Here the biaxial strain in the (0001) plane serves as the setting to be tuned. The goal is a mean nearest-neighbour distance of 2.7876 Å for BaSrPt10 (P6/mmm), within 0.0004 Å, as calculated with PBE in VASP. Each calculation must use one of the settings -2, -1, 0, +1 and +2 %. Settings outside this list are not available.

The initial setting is +2 %. It gives 2.7940 Å. It is known that stretching a crystal usually moves its atoms apart. With the current value too high, this fixes the side on which the next setting lies. The run at 0 % gave 2.7897 Å.

Drawing a straight line through the last two points places the target near -1.0 %. At -1 %, the nearest setting, the result is 2.7877 Å. The target was 2.7876 Å, and this result lies within the tolerance. The search therefore ends.